The question was which of 12 crystals that contain silver had a band gap of 2.936 eV, within 0.100 eV. The band gap was calculated for one candidate at a time with PBEsol0 in VASP 6.6.1. The crystal structures had been relaxed with PBEsol before these calculations. The following table gives the known mean atomic mass of each candidate.

| candidate | structure | mean atomic mass (u) |
|---|---|---|
| CdAg2GeSe4 | I-42m | 90 |
| AlAgCl4 | P-42c | 46 |
| CsAgCl2 | P4/mmm | 78 |
| InAgSeS | Cc | 83 |
| Ag8SO3 | P-42m | 79 |
| Ag2Bi2TeSCl4 | Amm2 | 94 |
| Zn4In2CuAgSe8 | Amm2 | 81 |
| MgAgHBr2 | P2/m | 59 |
| AgBiSCl2 | Cmcm | 84 |
| AgCl | rock salt | 72 |
| CdAg2GeSe4 | P1 | 90 |
| Cu3AgO2 | Cmce | 55 |

In earlier results for crystals that contain silver, those with a higher mean atomic mass tended to have a smaller band gap. Candidates were chosen with this in mind. MgAgHBr2 was calculated first. Its band gap was 4.152 eV. The result was too high, so a crystal with a higher mean atomic mass was taken next: AgCl, whose mean atomic mass is 72 u. It gave 2.979 eV. The search ended with AgCl, whose result of 2.979 eV met the target of 2.936 eV. In total, two runs were made.